The target is a transverse speed of sound of 2.06 km/s, within 0.06 km/s. The candidates are 10 crystals of space group Pm-3m. Each is calculated in turn with PBEsol in VASP 6.6.1.

From earlier calculations we have the following volumes per atom.

| candidate | volume per atom (Å³) |
|---|---|
| Y3AlC | 22.642 |
| La3InC | 27.573 |
| SrCa3F8 | 13.982 |
| Ba3MgO4 | 18.714 |
| Sr3BiN | 27.793 |
| La4SbAs3 | 29.822 |
| Ca3AsN | 20.905 |
| K4BrCl3 | 31.763 |
| K3SF | 24.960 |
| La4PS3 | 24.979 |

Earlier results for crystals of space group Pm-3m show a pattern. Those with a larger volume per atom mostly have a lower transverse speed of sound. This guides the choice.

1. We start with SrCa3F8. The result is 3.32 km/s.
2. This is too high. So a crystal with a larger volume per atom comes next. That is K3SF, with a volume per atom of 24.960 Å³. It gives 2.66 km/s.
3. Too high. The next candidate needs a larger volume per atom. We take La4SbAs3, at 29.822 Å³. The result is 2.47 km/s.
4. The result lies above the target. So we move to a larger volume per atom. K4BrCl3, with 31.763 Å³, gives 2.05 km/s.

The result meets 2.06 km/s. So this crystal is the answer.